Using PBE in VASP, we searched for the pressure giving a minimum direct gap of 8.426 eV for AlF3 (R-3c), to within 0.040 eV. The search was limited to the settings for which runs were possible, namely 0, 2, 4, 6 and 8 GPa.

The search began at 2 GPa, with a result of 7.842 eV. Too low, with no direction known from one run: the next run was at 4 GPa and gave 8.074 eV.

The previous step fell short, so 6 GPa, further along, came next. It gave 8.264 eV. A straight line through the last two runs reached the target at about 7.7 GPa. The nearest available setting was 8 GPa, which gave 8.424 eV. That met the target. The final setting was 8 GPa, giving 8.424 eV, after four runs.